Runs with PBEsol in VASP 6.6.1 are to find the pressure at which the maximum zone-centre phonon frequency without LO shift of ScBiO3 (P4mm) is 644.10 cm⁻¹, within 6.00 cm⁻¹. Only 0, 4, 8, 12 and 16 GPa are available as settings.

At 0 GPa the result is 606.20 cm⁻¹. Too low at the first run, which used the outermost setting. The next run therefore uses 4 GPa and gives 642.19 cm⁻¹. This lies within tolerance. No further runs are needed.